This section looks for the biaxial strain in the (100) plane at which the density of SiO2 (P2_12_12_1) comes to 2.251 g/cm³ (to within 0.007 g/cm³). The calculations use PBE in Quantum ESPRESSO. The choice of settings is limited to -1.5, -0.75, 0, +0.75 and +1.5 %, and no further values can be calculated.

We begin at 0 %, which gives 2.176 g/cm³. The value so far is too low. Since stretching a crystal usually lowers its density, the next setting to try is −1.5 %, which gives 2.252 g/cm³. The value lies inside the tolerance, so the search finishes with two runs. An interpolation between the runs puts the point of exactly 2.251 g/cm³ at roughly −1.480 %.